### Strain along [110] under uniaxial stress as a means of setting the volume per atom of SrTiO3 (cubic perovskite)

The aim is to determine the strain along [110] under uniaxial stress for which SrTiO3 (cubic perovskite) attains a volume per atom of 11.67 Å³, within a tolerance of 0.01 Å³. The calculations are carried out in the unnamed plane-wave code with PBEsol. Calculations are available only at the following settings: -2, -1, 0, +1 and +2 %.

The first run, at 0 %, gives 11.78 Å³. So far the result is too high. It is known that stretching a crystal usually gives it more volume. The search therefore moves to -2 %, which yields 11.66 Å³. This value meets the target of 11.67 Å³ within the tolerance, which concludes the search.